**Picking out one of the crystals of two elements by its phonon-limited resistivity at 300 K**

We're looking among 11 crystals of two elements for one with a phonon-limited resistivity at 300 K of 9.4 μΩ cm, to within 1.0 μΩ cm. We work through them one by one, using PBEsol in the unnamed code. From earlier calculations we already know the Drude plasma energy for every candidate. The table lists them.

```
candidate,structure,Drude plasma energy (eV)
ReB2,P6_3/mmc,6.13
NbMo5,P4/mmm,7.80
Ag3Au,I4/mmm,8.41
NbGa3,I4/mmm,2.30
In3Ir2,P-3m1,5.32
VW,Cmmm,7.32
SrSi2,R-3m,2.30
In3Pd2,P-3m1,5.67
AgRh3,P4/mmm,6.44
WMo,Cmmm,8.13
TiNb2,CdI2 type,5.14
```

In crystals of two elements, the trend from earlier results is that the phonon-limited resistivity at 300 K is mostly lower where the Drude plasma energy is higher. We'll let that guide the choice. We begin with NbMo5 and get a phonon-limited resistivity at 300 K of 5.2 μΩ cm. Too low. Next is AgRh3, whose Drude plasma energy is lower at 6.44 eV, and it gives 7.1 μΩ cm. The linear estimate from the last two results says Drude plasma energy should be about 4.79 eV. We take TiNb2, with 5.14 eV, the closest left, and get 51.9 μΩ cm. Fitting a straight line through the last two results, we'd want a Drude plasma energy of roughly 6.37 eV. ReB2 comes closest among the rest at 6.13 eV. It gives 5.8 μΩ cm. From a straight line through the last two results, the target sits at about 6.05 eV in Drude plasma energy. Nearest of the remaining candidates is In3Pd2 (5.67 eV), which gives 9.1 μΩ cm. This one meets the target of 9.4 μΩ cm within the tolerance, which makes it the crystal we were after.